At which biaxial strain in the (10-10) plane does the band gap of YZnGaO4 (R3m) reach 2.471 eV, within 0.005 eV? I answer this with BLYP calculations in VASP. The geometries come from an earlier relaxation with PBEsol. Available settings: -1.6, -0.8, 0, +0.8 and +1.6 %. Calculations at other settings are not possible.

I start at 0 % and obtain 2.502 eV. That is too high, and one run does not show which way to go, so I try +1.6 %. It gives 2.442 eV. A linear estimate from the two latest runs gives about +0.83 %. The closest setting I can use is +0.8 %. It gives 2.473 eV. This meets the target within the tolerance, which ends the search after three runs.